Goal: among 11 crystals that contain vanadium, one with a net spin moment per atom of 0.103 μB, within 0.020 μB. The net spin moment per atom is calculated per candidate with PBEsol in Quantum ESPRESSO. The following table gives the density of states near the Fermi level of the candidates, taken from earlier calculations.

```
candidate         structure  DOS within 0.2 eV of the Fermi level (states/eV per atom)
VPbSeO2              P4/mmm                                                       0.40
V3P2Se3               P-62m                                                       0.81
VMnNi6                 Pmm2                                                       0.85
V4Mn4N                 Imm2                                                       0.98
Ca2VGeO6             P4/mmm                                                       0.19
VPbO3      cubic perovskite                                                       0.35
VZn4N4                P-43m                                                       0.37
VFeB8                  P2/m                                                       0.26
VPb2AsO6               Pmm2                                                       0.20
V2FeSi              Heusler                                                       1.18
VAlAsN                 P3m1                                                       0.53
```

The search is guided by earlier results for crystals that contain vanadium: where the density of states near the Fermi level is higher, the net spin moment per atom is mostly larger too.

1. For VAlAsN, the first candidate, the calculation gives 0.511 μB.
2. This is too high, so the next candidate has a lower density of states near the Fermi level: Ca2VGeO6, with 0.19 states/eV per atom. It gives 0.087 μB.

With this result the target of 0.103 μB is met, and the search among the crystals is complete.